A shortest interatomic distance of 2.709 Å, within 0.003 Å, was sought for ZnAg (CsCl type) by varying the pressure. All runs were performed with PBEsol in the unnamed plane-wave code. Runs are restricted to the settings -1, 0, 0.3, 0.7, 1.5, 5, 7.5 and 10 GPa.

A first run was made at 0 GPa and gave 2.700 Å.

Because pressure usually brings the atoms closer together, a value that is too low indicates on which side the next setting should lie. Accordingly, −1 GPa was tried, with a result of 2.708 Å.

As this falls within the tolerance, no further settings were examined.